We want to find the thickness of a film with (110) faces at which InSb (zinc blende) has an ionisation energy of 4.539 eV, give or take 0.010 eV. The runs use PBEsol in GPAW. Structure relaxation was done in an earlier step, using r2SCAN. The set of settings that can be run is fixed to 4.6, 6.9, 9.2 and 11.5 Å.

Our first setting is 11.5 Å, which gives 4.448 eV.

With the first run at the end of the range already too low, every remaining candidate lies on one side. The workflow picks 6.9 Å and obtains 4.543 eV. Since the value is within the tolerance, the workflow stops at this point.